Which of 12 crystals that contain tellurium has a maximum atomic spin moment of 4.45 μB, within 0.10 μB? The maximum atomic spin moment is calculated with PBE in the unnamed plane-wave code, one candidate at a time. Earlier calculations give the following values of mean nearest-neighbour distance for the candidates.

\begin{tabular}{lrr}
\hline
candidate & structure & mean nearest-neighbour distance (Å) \\
\hline
MnCdTe2 & I-42d & 2.7737 \\
MnTe & R-3m & 2.8897 \\
Zr6MnTe2 & P-62m & 2.8269 \\
Cr4AlCuTe8 & F-43m & 2.6635 \\
MnZn2Te3 & Imm2 & 2.6823 \\
NiCu2Te3 & P-6m2 & 2.5267 \\
MnTe2 & Fd-3m & 2.6907 \\
VTeO & Cmmm & 2.2066 \\
Mn3CdTe4 & P-3m1 & 2.8927 \\
Eu3Te2S & P-3m1 & 3.1156 \\
Sr2NiTeO6 & P4/mcc & 2.1103 \\
Cr3TeO8 & Pm & 1.9169 \\
\hline
\end{tabular}

The choice is guided by a trend seen earlier for crystals that contain tellurium. Those with a larger mean nearest-neighbour distance mostly show a larger maximum atomic spin moment.

For Zr6MnTe2, the first candidate, the result is 1.42 μB.

Below the target. Next is Eu3Te2S, with a mean nearest-neighbour distance of 3.1156 Å, which is larger. The calculation gives 6.82 μB.

From the last two results, a straight line meets the target at a mean nearest-neighbour distance of roughly 2.9889 Å. Among those left, Mn3CdTe4 is nearest with 2.8927 Å, and its result is 4.06 μB.

No crystal was found. Over three runs, the results narrowed the expected mean nearest-neighbour distance to the range from 2.8927 Å to 3.1156 Å, and the rule used for the search points to the same range. None of the remaining candidates has a mean nearest-neighbour distance there. Mn3CdTe4 came closest, with 4.06 μB.